**The maximum zone-centre phonon frequency without LO shift we want: a search through crystals of space group R3m**

The question is which of 8 crystals of space group R3m has a maximum zone-centre phonon frequency without LO shift of 524.7 cm⁻¹, within 20.0 cm⁻¹. I calculate the maximum zone-centre phonon frequency without LO shift with GFN1-xTB in tblite, one candidate at a time. The table below lists the bulk modulus of each candidate from earlier calculations.

| candidate | bulk modulus (GPa) |
|---|---|
| GeSnC8 | 281 |
| Al2GaInP4 | 70 |
| Al7As5P2 | 68 |
| TiSi4C5 | 192 |
| In7As5P2 | 57 |
| Al5P4N | 72 |
| Ga7As5P2 | 60 |
| HfSi4GeN8 | 203 |

For crystals of space group R3m, earlier results show the bulk modulus and the maximum zone-centre phonon frequency without LO shift mostly rising together. I use this to pick the next candidate.

The first candidate is TiSi4C5, with a maximum zone-centre phonon frequency without LO shift of 796.3 cm⁻¹.

That is too high, so I take a crystal with a lower bulk modulus next: Al5P4N, whose bulk modulus is 72 GPa. It gives 516.2 cm⁻¹.

This lies within the tolerance, so the search ends with this crystal after two runs.